Target: a density of 10.12 g/cm³ for Zr2Ir (I4/mcm), within 0.01 g/cm³, to be reached by adjusting the biaxial strain in the (001) plane. Runs use PET-MAD-S 1.6 in UPET. The settings open to us are limited to -0.5, 0, +0.5 and +1 %.

First run at 0 % gives 10.20 g/cm³.

Stretching a crystal usually lowers its density. With the current value too high, that points to +0.5 %, which gives 10.12 g/cm³. The search ends with this run, as the result lies within the tolerance.